Exercise: screening films that contain gallium by ionisation energy

We look for a crystal with an ionisation energy of 5.819 eV, give or take 0.050 eV, among 12 films that contain gallium. The calculations use r2SCAN in the unnamed code and are done for one candidate at a time. Before the search, we gather the band gap of each candidate from earlier calculations into a table.

```
candidate           crystal structure                     film  band gap (eV)
Ga2GeTe(110)                    I-42d                   12.6 Å           0.82
AlGa4P5(11-20)                    R3m                    5.8 Å           0.73
GaCuO2(100)                    Pna2_1                   13.3 Å           0.42
Al2Ga2InSb5(11-20)                R3m                    6.6 Å           0.31
Ga2AgAsSe2(100)                 I-4m2                    4.0 Å           0.37
AlGaIn2P4(010)                     Cm                    6.0 Å           0.90
Ga2CO(11-20)                      R3m                    9.9 Å           0.21
Ga5As3P2(11-20)                   R3m                    7.9 Å           1.37
GaIn3P4(010)                       Cm                   10.2 Å           1.36
Ga3InSb2As2(11-20)               P3m1                    6.4 Å           0.66
AlGa2In2P5(010)                    Cm                    4.0 Å           2.23
LiGaTe2(11-20)                      –  11 Å, Te at the surface           1.03
```

Among films that contain gallium, a larger band gap mostly goes with a higher ionisation energy, according to earlier results. This helps us choose the next candidate. Our first choice is LiGaTe2(11-20), which gives 5.426 eV. Since the value is too low, we look for a larger band gap. GaIn3P4(010), at 1.36 eV, gives 5.429 eV. We are below the target, so we move to AlGa2In2P5(010), with a larger band gap of 2.23 eV. Its result is 5.819 eV. That matches the target of 5.819 eV, and the search is complete.